I search 9 crystals with the half-Heusler structure for a static permittivity of 39.3, within 0.8, calculating each candidate in turn with r2SCAN in the unnamed code.

For each candidate, the band gap from earlier calculations is:

```
candidate,band gap (eV)
VCoSi,0.8
HfPtSi,1.5
HfPtSn,1.1
TiCoSb,1.2
ZrPtSn,1.1
RbLiSe,2.5
RbNaSe,2.3
CsNaSe,2.0
TaIrGe,1.2
```

In earlier results for crystals with the half-Heusler structure, the static permittivity mostly went down when the band gap went up. This guides the search.

The search begins with HfPtSi. Its static permittivity is 17.9. That is too low, so I take a crystal with a smaller band gap next: VCoSi, whose band gap is 0.8 eV. It gives 39.4. This crystal meets the target, and I end the search.